For 9 crystals that contain arsenic, the formation energy is computed candidate by candidate with WC in SIESTA until one reaches −0.086 eV/atom within 0.020 eV/atom. The candidates and their known mean atomic mass:

```
candidate	structure	mean atomic mass (u)
GaIn3As4	P-43m	89
Mg2ZnAs2	P3m1	53
Al3Ga2InAs5P	Cm	62
Mg4In8Sb3As	Cm	91
ZrAs	zinc blende	83
Na4HgAs2	R-3m	63
MgHgPb2As4	I-4	117
Al4GaAsP4	R3m	38
KMg4AsO3	P-6m2	29
```

For crystals that contain arsenic, a higher formation energy is mostly found together with a higher mean atomic mass, according to earlier results. Candidates are chosen accordingly.

Initial candidate: Na4HgAs2, with −0.424 eV/atom. The last value lies below the target. Moving to a higher mean atomic mass, ZrAs (83 u) is calculated, and −0.406 eV/atom is obtained. The result is too low. Next is a crystal with a higher mean atomic mass: Mg4In8Sb3As, with 91 u. It gives −0.092 eV/atom. This is the crystal that was sought, and the search ends.